The task for SnSe2 (single layer) is to find the share of Se replaced by S that brings its lattice parameter a to 3.8461 Å, within 0.0080 Å, using MACE-MPA-0 calculations in MACE. Runs can be done at 0, 16.7, 50, 83.3 and 100 % only.

Run 1, at 0 %, comes out at 3.8735 Å. With the starting run at the edge of the range and its value too high, all remaining candidates lie on one side. Result for 50 %: 3.7837 Å. Fitting a straight line to the last pair of runs points to about 15 %. At 16.7 %, the nearest setting on offer, the result is 3.8406 Å. That is within tolerance, so the search stops here.